Task: find the biaxial strain in the (0001) plane at which the density of Al4GaP5 (R3m) reaches 2.446 g/cm³ within 0.005 g/cm³, using GFN1-xTB calculations in tblite. Runs are possible only at 0, +1, +2 and +3 %.

The run at 0 % comes out at 2.552 g/cm³.

Because stretching a crystal usually lowers its density, a value that is too high calls for +1 %. Result: 2.515 g/cm³.

The last two runs, joined by a straight line, point to about +2.9 %. At +3 %, the closest available, the result is 2.443 g/cm³.

The target of 2.446 g/cm³ is met within the tolerance, and the search stops here.